## Tuning the mean nearest-neighbour distance of NbN (WC type) by shear strain between [11-20] and [1-100]

We look for the shear strain between [11-20] and [1-100] at which the mean nearest-neighbour distance of NbN (WC type) reaches 2.1957 Å, within 0.0008 Å, using PBEsol in GPAW. Runs can only be done at 0, +1.5, +3 and +4.5 %.

A first run at 0 % returns 2.2118 Å. Starting from an extreme setting left just one direction open once the first value proved too high. Next in line is +1.5 %, which yields 2.2064 Å. A straight line through the last two runs reaches the target at about +4.5 %. The nearest available setting is +4.5 %, which gives 2.1952 Å. Since this falls within the tolerance, no further run is needed.